For Ba2TaBiO6 (P4/mmm) I looked for the pressure that gives a density of 7.810 g/cm³, accepting a deviation of up to 0.040 g/cm³. The calculations were done with PBE in VASP. Only the following settings can be run: 0, 3, 6 and 12 GPa.

At 6 GPa the result is 8.110 g/cm³. Status: the value is too high. From physics, pressure raises the density. I therefore ran 3 GPa next, which returned 7.923 g/cm³. A straight line through the last two runs reaches the target at about 1.2 GPa. The nearest available setting is 0 GPa, which gives 7.719 g/cm³. The search ends without a match. Between the neighbouring settings 0 GPa and 3 GPa the result crosses 7.810 g/cm³, but neither run is within tolerance. I record 0 GPa as the closest, with 7.719 g/cm³, and estimate by straight-line interpolation that 7.810 g/cm³ would be reached at about 1.3 GPa.

The table below lists every run described above, in the order I made them.

| pressure (GPa) | density (g/cm³) |
|---|---|
| 6 | 8.110 |
| 3 | 7.923 |
| 0 | 7.719 |